The question here is at which shear strain between [001] and [110] the minimum direct gap of MgO (rock salt) reaches 4.59 eV, within 0.01 eV. I answer it with calculations using PBEsol in VASP. The setup allows runs at 0, +1.5, +3 and +4.5 %, with no settings in between or beyond these.

The run at 0 % comes out at 4.65 eV.

The value from the first run, taken at an end of the range, was too high. The settings left to try all lie on the same side of it. Of these, +3 % is next, with a result of 4.53 eV.

A straight line through the last two runs reaches the target at about +1.5 %. The nearest available setting is +1.5 %, which gives 4.59 eV.

The target of 4.59 eV is now met within the tolerance, so the search ends after three runs.